For B6P (R-3m), I searched for the biaxial strain in the (0001) plane that sets its mean nearest-neighbour distance to 1.7802 Å, within 0.0020 Å, using PET-OMat-S in UPET. I could only run the calculations at -1.2, 0, +1.2 and +2.4 %, so the answer has to come from those settings.

I began with 0 %, which gives 1.7692 Å.

So far the value was too low. It is well established that stretching a crystal usually moves its atoms apart, so the next setting to try was +2.4 %, and it gave 1.7938 Å.

A straight line through the last two runs reaches the target at about +1.1 %. The nearest setting available is +1.2 %, and it gives 1.7816 Å.

This is within the tolerance, so the search is over.